**Finding the biaxial strain in the (11-20) plane that gives CdTe (wurtzite) the band gap we want**

Our task is to find the biaxial strain in the (11-20) plane at which CdTe (wurtzite) has a band gap of 0.54 eV, within 0.02 eV. We shall do this by running PBEsol calculations in Elk. The crystal structures used here had already been relaxed with HSE06, which is a different method. Only the following settings are available for the runs: 0, +1, +2 and +3 %.

At 0 %, the first run comes out at 0.58 eV. Our first run sat at one end of the range of settings, and the value it gave was too high. The only way forward is towards the other end, so we try +2 % next and obtain 0.40 eV. The target lies between the results at 0 % and +2 %, so we try +1 %, which lies between them. It gives 0.49 eV. Neither 0 % nor +1 % gives a result within the tolerance, even though the target of 0.54 eV lies between them and they are adjacent settings. The closest result is 0.58 eV, from 0 %. If we join the two results with a straight line, the target is reached at about +0.4 %.